The question to be answered is which of 12 hafnium-doped crystals has a substitution energy of -0.83 eV, within 0.20 eV. The substitution energy is calculated for one candidate at a time with MACE-MPA-0+D3(BJ) in MACE.

Earlier calculations give the change in volume per atom of the candidates, which is tabulated below.

```
candidate	crystal structure	defect	change in volume (%)
BaSrZr2O6	I-42m	Hf-doped, cell of 40 atoms	-0.40
BiSI	Pnma	Hf-doped, cell of 24 atoms	0.39
Ga4In2AsP5	Cm	Hf-doped, cell of 24 atoms	-0.82
ZrSn2Se2S4	P3m1	Hf-doped, cell of 36 atoms	-0.15
Ga2O3	C2/m	Hf-doped, cell of 30 atoms	2.56
MoSe2	P6_3/mmc	Hf-doped, cell of 24 atoms	1.60
SbAs3Te3Se3	P1	Hf-doped, cell of 30 atoms	2.04
Ti4Pt4SiGe3	Amm2	Hf-doped, cell of 24 atoms	1.27
Ba2ZrTiO6	Fm-3m	Hf-doped, cell of 40 atoms	1.80
YPtSb	half-Heusler	Hf-doped, cell of 24 atoms	-1.10
ScAgP2S6	P-31c	Hf-doped, cell of 40 atoms	0.97
SnS2	CdI2 type	Hf-doped, −2.4% biaxial strain in the (0001) plane, cell of 27 atoms	0.03
```

Earlier results for hafnium-doped crystals show a tendency for a larger change in volume per atom to go with a lower substitution energy, and this tendency guides the search. The search is begun with Hf-doped Ba2ZrTiO6, for which -1.35 eV is obtained. A value below the target calls for a crystal with a smaller change in volume per atom. The choice falls on Hf-doped Ti4Pt4SiGe3 (1.27 %), which yields -0.34 eV. From a linear estimate based on the last two results, the target should be met at a change in volume per atom near 1.53 %. The closest candidate left is Hf-doped MoSe2, with 1.60 %, for which -0.87 eV is obtained. The search is concluded here, as this crystal gives the required value.